Target band gap of ZrHf3O8 (P-4m2): scan in biaxial strain in the (100) plane

Calculations with VASP 6.6.1 at the PBEsol level are used to find the biaxial strain in the (100) plane at which ZrHf3O8 (P-4m2) has a band gap of 4.292 eV ± 0.006 eV. The data set contains runs at 0, +1, +2 and +3 % and at no other settings.

At +1 %, the first calculation yields 4.308 eV. This is too high. A single run does not show which direction lowers the value, so a second run is made at 0 %. It gives 4.332 eV. Fitting a straight line to the last two results puts the target near +1.7 %. The run at +2 %, the closest available setting, gives 4.278 eV. No setting reaches the target. +1 % and +2 % are neighbouring settings whose results bracket 4.292 eV, but neither lies within the tolerance. The closest is +2 %, with 4.278 eV. Linear interpolation between the two results reaches 4.292 eV at about +1.5 %.